Using FLEUR with LDA, we calculate the effective hole mass of 12 crystals of three elements one at a time, until one reaches 0.745 mₑ within 0.040 mₑ. Prior to these calculations, each structure was relaxed using rev-vdW-DF2.

Earlier calculations give the minimum direct gap of each candidate, listed below.

```json
[
  {"candidate": "PtAsF", "structure": "P3m1", "minimum direct gap (eV)": 1.476},
  {"candidate": "GeSnS2", "structure": "Pmn2_1", "minimum direct gap (eV)": 1.095},
  {"candidate": "HfPtS4", "structure": "P2/m", "minimum direct gap (eV)": 0.812},
  {"candidate": "Sc2Ge2Te5", "structure": "P-3m1", "minimum direct gap (eV)": 0.800},
  {"candidate": "CdPb2Br6", "structure": "P3m1", "minimum direct gap (eV)": 2.066},
  {"candidate": "BAsN2", "structure": "R3m", "minimum direct gap (eV)": 1.411},
  {"candidate": "GePbO2", "structure": "P4mm", "minimum direct gap (eV)": 1.819},
  {"candidate": "HgSnS2", "structure": "R3m", "minimum direct gap (eV)": 0.790},
  {"candidate": "GeSnSe2", "structure": "P2_1/m", "minimum direct gap (eV)": 0.716},
  {"candidate": "Ge2SeS", "structure": "Pmn2_1", "minimum direct gap (eV)": 1.011},
  {"candidate": "InPO3", "structure": "R3m", "minimum direct gap (eV)": 1.037},
  {"candidate": "MoTeSe", "structure": "P6_3mc", "minimum direct gap (eV)": 1.230}
]
```

Earlier results for crystals of three elements show that those with a larger minimum direct gap mostly have a larger effective hole mass. This guides the choice of candidates.

The first candidate is GePbO2, with an effective hole mass of 1.295 mₑ. The value lies above the target. Next is MoTeSe, whose minimum direct gap of 1.230 eV is smaller, and it gives 1.170 mₑ. Too high. Moving to a smaller minimum direct gap, we try HgSnS2 (0.790 eV) and get 0.753 mₑ. With this result, the crystal that was looked for is found after three runs.